We want to find, among 13 crystals of space group C2, one with a band gap of 4.82 eV give or take 0.20 eV. Each candidate is calculated in turn using GPAW 26.7.0 with HSE06@PBE. Before these calculations, the crystal structures had been relaxed with PBE. The following table gives the mean atomic mass of each candidate, known before the search starts.

```
candidate	mean atomic mass (u)
Zn2CdO3	49
Au2AsPO8	52
In3B5N8	32
HfSiSn2O8	48
SrHfAl6O12	31
Al7Sb4P3	55
AlGa2P3O12	25
YInSi2O7	34
MgGeSn2N4	49
K4Na4Si3GeAs8	50
SiGeSn2O8	39
Li2HfMoO6	38
Na2TaNbO6	42
```

Previous results for crystals of space group C2 show band gap mostly decreasing as mean atomic mass increases, so the candidates are chosen with that in mind.

1. First up is Au2AsPO8. The calculation gives a band gap of 3.51 eV.
2. That is too low, so we move to a crystal with a lower mean atomic mass: Na2TaNbO6, at 42 u. It gives 5.83 eV.
3. A straight line through the last two results puts the target at a mean atomic mass of about 46 u. Of the candidates left, HfSiSn2O8 comes nearest with 48 u, and it gives 4.89 eV.

This is the crystal we were looking for, and the search ends here.